# Setting the volume per atom of HfCrFe2 (P4/mmm) through the strain along [001] under uniaxial stress

For HfCrFe2 (P4/mmm), I look for the strain along [001] under uniaxial stress at which the volume per atom comes to 12.532 Å³, within 0.007 Å³, using PBEsol in VASP. The available runs cover -3.6, -2.4, -1.2 and 0 %, with nothing in between.

At 0 %, the first run comes out at 12.670 Å³. At this point the result is too high, and stretching a crystal usually gives it more volume. That points to −1.2 %, and the run there gives 12.615 Å³. Since the last step goes the right way without getting there, I try −3.6 %, further on, and get 12.533 Å³. That result is close enough to 12.532 Å³, and the search ends after three runs.